Among 8 crystals of space group P-43m that contain sulfur, we look for one with a density of 7.57 g/cm³, within 0.10 g/cm³, calculating each candidate separately with LDA in GPAW 26.7.0.

The known values of the mean atomic mass for all candidates are as follows.

| candidate | mean atomic mass (u) |
|---|---|
| VCu3S4 | 46.23 |
| NbAg3S4 | 68.09 |
| Hg4SeS3 | 122.19 |
| TaCu3S4 | 62.48 |
| Hg4Se3S | 133.92 |
| NbCu3S4 | 51.47 |
| Be4SeS3 | 26.40 |
| TaAu3S4 | 112.51 |

Among crystals of space group P-43m that contain sulfur, a higher mean atomic mass mostly goes with a higher density, according to earlier results. The search uses this to choose the next candidate.

First in line is NbAg3S4, with a calculated value of 4.56 g/cm³. The value falls short of the target, so the next choice is Hg4Se3S, whose mean atomic mass is higher at 133.92 u. Its result is 8.20 g/cm³. A linear estimate based on the last two results points to a mean atomic mass of about 122.53 u, and Hg4SeS3, the nearest remaining candidate at 122.19 u, yields 7.96 g/cm³. A linear estimate from the last two results places the target near a mean atomic mass of 103.13 u. The closest remaining candidate is TaAu3S4 (112.51 u), which yields 7.58 g/cm³. With this result, the search has found its crystal after four runs.